## On the strain along [001] under uniaxial stress required for a given minimum direct gap of SiGe (zinc blende)

The aim is to find the strain along [001] under uniaxial stress at which the minimum direct gap of SiGe (zinc blende) equals 1.493 eV, within a tolerance of 0.020 eV. The calculations use PBEsol in GPAW 26.7.0. The set of settings at which calculations were possible is limited to 0, +1.2, +2.4 and +3.6 %.

A first run is made at +2.4 %, giving 1.378 eV. The value lies below the target. To establish the direction in which to proceed, a second run is made at 0 %, with the result 1.577 eV.

The last two results, joined by a straight line, indicate a setting of about +1.0 %. The next run uses the closest available value, +1.2 %, and gives 1.481 eV. This lies within the tolerance around the target of 1.493 eV, and the search ends after three runs.